## Determination of the biaxial strain in the (0001) plane at which GaAlN2 (P3m1) attains a specified band gap

At what biaxial strain in the (0001) plane does the band gap of GaAlN2 (P3m1) reach 3.812 eV, within 0.010 eV? Calculations with HSE06@PBE in GPAW 26.7.0 are used to answer this. The calculations start from structures relaxed beforehand with PBEsol. The settings open to calculation are restricted to 0, +0.8, +1.6 and +2.4 %.

The first calculation, at 0 %, yields 4.101 eV. At the extreme setting used first, the value was too high. This leaves only the settings on one side to be tried. The run at +1.6 % gives 3.961 eV.

The last step went the right way but not far enough, so the next run is at +2.4 %, further on. It gives 3.812 eV. The result meets the target within the tolerance, and the search stops here, after three runs.